### Screening crystals of space group Fd-3m by density

The search covers 11 crystals of space group Fd-3m. The goal is a density of 1.695 g/cm³, within 0.300 g/cm³. Each candidate is calculated in turn with PET-MAD-S 1.6 in UPET.

The candidates and their known mean atomic mass are as follows:

| candidate | mean atomic mass (u) |
|---|---|
| ZrHfC2 | 73.4 |
| TiW | 115.9 |
| Al3Te4 | 84.5 |
| LiAl | 17.0 |
| LiCd | 59.7 |
| NaTl | 113.7 |
| LiZn | 36.2 |
| TiO2 | 26.6 |
| Co3O4 | 34.4 |
| Ta2Cd2O7 | 63.5 |
| Ga3Te4 | 102.8 |

Earlier results for crystals of space group Fd-3m show that a higher mean atomic mass mostly goes with a higher density. This guides the choice among the candidates.

First comes Ta2Cd2O7, with a density of 8.312 g/cm³.

That is too high. The next candidate has a lower mean atomic mass. It is LiAl, at 17.0 u, and it gives 1.772 g/cm³.

This crystal matches the target. The search ends after two runs.